## Which thickness of a film with (10-10) faces gives AcN (wurtzite) the wanted minimum direct gap

At which thickness of a film with (10-10) faces does AcN (wurtzite) reach a minimum direct gap of 0.801 eV, to within 0.008 eV? This is settled by r2SCAN calculations run in VASP 6.6.1. We can run at 3.7, 7.3, 11 and 14.7 Å, with nothing in between.

A first run is made at 14.7 Å and gives 0.636 eV. Undershoot on run one, taken at the limit of the settings. Moving inward to 7.3 Å, the value is 0.764 eV. Going further in the same direction, to 3.7 Å, gives 0.799 eV, since the last step did not go far enough. The result at 3.7 Å, 0.799 eV, lies within the tolerance, so the search stops here after three runs.

Every run mentioned above appears in the table below, in run order.

```
thickness (Å),minimum direct gap (eV)
14.7,0.636
7.3,0.764
3.7,0.799
```